Which of 13 crystals that contain germanium has a band gap of 2.36 eV, within 0.10 eV, is examined here with HSEsol in the unnamed code, the band gap being calculated for one candidate at a time. The crystal structures had previously been relaxed with rVV10. Each candidate's mean atomic mass, already known, is given in the table below.

\begin{tabular}{lr}
\hline
candidate & mean atomic mass (u) \\
\hline
ScGe2SbTe5 (P3m1) & 105.55 \\
Sc2Ge2O5 (P-3m1) & 35.02 \\
GeSnTe4 (P-3m1) & 116.96 \\
GeSb2Se4 (R-3m) & 90.29 \\
InGe2SbTe5 (P3m1) & 113.32 \\
NiGeSe2 (P4mm) & 72.32 \\
Au2Ge2Te5 (P-3m1) & 130.80 \\
GePbO2 (P4/nmm) & 77.96 \\
ZnGeO2 (P4/nmm) & 42.50 \\
GeCl2 (CdI2 type) & 47.84 \\
GaGe2SbTe5 (P3m1) & 108.30 \\
Ge2Sb2O5 (P-3m1) & 52.09 \\
GaGe2SbSe5 (P3m1) & 81.29 \\
\hline
\end{tabular}

For crystals that contain germanium, it is known from earlier results that the band gap is mostly smaller where the mean atomic mass is higher. This relation served as a guide in the search.

A value of 0.00 eV is found for the first candidate, GaGe2SbTe5. This result is too low, so a crystal with a lower mean atomic mass is taken next: ZnGeO2, with a mean atomic mass of 42.50 u. It gives 2.43 eV. This crystal meets the target within the tolerance and is thus the one being looked for.